Question: at which biaxial strain in the (11-20) plane does the strain normal to the plane of TiMo3 (R-3m) reach 1.419 %, within 0.300 %? Calculations with PBEsol in GPAW 26.7.0 answer it. Runs are possible only at -3, -1.5, +1.5 and +3 %.

At -3 %, the first result is 3.329 %.

The value so far is too high. Since a crystal that is stretched in a plane usually gets thinner across it, the next run uses +1.5 %. It gives -1.472 %.

By a straight line through the two latest runs, the target falls at about -1.2 %. The closest setting, -1.5 %, yields 1.534 %.

That is within the tolerance. The search ends after three runs.

The table below lists all runs in the order in which they were made.

```
strain (%)  normal strain (%)
-3                      3.329
1.5                    -1.472
-1.5                    1.534
```